Using PBE in VASP, candidates among 10 crystals that contain nickel are calculated one by one until one has a density within 0.200 g/cm³ of 4.709 g/cm³. Each candidate's mean atomic mass is listed here:

| candidate | mean atomic mass (u) |
|---|---|
| Ni3Au (Fm-3m) | 93 |
| HfNi5 (F-43m) | 79 |
| ZnCo4NiS8 (F-43m) | 44 |
| Fe2CoNi (Imm2) | 57 |
| Y2MgNiCu (Cmmm) | 65 |
| NiF2 (rutile) | 32 |
| Ni3PtSi4 (Cmc2_1) | 60 |
| CrNiO3 (R3) | 32 |
| CrFeNi2P2 (P-62m) | 48 |
| V6CoNi (Pm-3) | 53 |

Among crystals that contain nickel, a higher mean atomic mass has mostly gone with a higher density in earlier results, so the search uses this as a guide.

The search begins with Ni3PtSi4, which gives 7.685 g/cm³.

Since the value is too high, the search moves to a lower mean atomic mass. The choice is NiF2 (32 u), which gives 4.642 g/cm³.

Here the crystal meets the target of 4.709 g/cm³, and no further candidates need checking.